The question here is the share of Cd replaced by Zn at which Cd5SeS4 (Imm2) attains a bulk modulus of 60 GPa, within 1 GPa, and it is answered by calculations with PET-MAD-S 1.6 in UPET 0.3.1. Runs could be performed at 20, 60, 80 and 100 % and at no other settings.

At 80 %, the first run yields 69 GPa. A second run at 20 % is needed, because the value is too high and one run does not reveal which way to move. It gives 60 GPa. Since this is within the tolerance of the target value, the search was complete after two runs.